At which pressure does the minimum direct gap of ZrTiSn2O6 (P4/mmm) reach 1.06 eV, within 0.01 eV? This is determined here through LDA calculations in SIESTA 5.4.2. The crystal structures had been relaxed beforehand with PBEsol. The runs were restricted to 0, 4, 8 and 12 GPa, and no other settings can be evaluated.

The first run, at 4 GPa, gives 1.10 eV. Being too high, the result calls for a second run to establish the direction. At 12 GPa, the value is 1.03 eV. A linear estimate from the last two results places the target near 8.6 GPa. At 8 GPa, the closest setting available, the value is 1.06 eV. This lies within the tolerance, and the search ends here.